The question was which of 10 crystals of three elements had a minimum direct gap of 3.967 eV, within 0.100 eV. We calculated the minimum direct gap one candidate at a time, with PBE in CP2K 2026.2. A prior relaxation with r2SCAN supplied the crystal structures.

The mean atomic mass was already known for every candidate. It is listed below.

| candidate | structure | mean atomic mass (u) |
|---|---|---|
| ScAlO3 | Cm | 24.0 |
| LuAlO3 | P6_3/mmc | 50.0 |
| TiSiC2 | P3m1 | 25.0 |
| Ba4PdO6 | R-3c | 68.3 |
| ScAlO3 | C2/c | 24.0 |
| Sr2OF2 | Cmmm | 45.8 |
| LuYO3 | P3m1 | 62.4 |
| CsCu2Cl3 | Cmcm | 61.1 |
| AlNO4 | P3_121 | 17.5 |
| MgHg3S4 | Pm | 94.3 |

For crystals of three elements, earlier data linked mean atomic mass and minimum direct gap. A higher mean atomic mass mostly came with a smaller minimum direct gap. That guided which candidate we tried.

We started with AlNO4. It gave 5.757 eV.

This was too high. We picked LuAlO3, with a higher mean atomic mass of 50.0 u. The result was 3.936 eV.

This was the crystal we were looking for. The search stopped.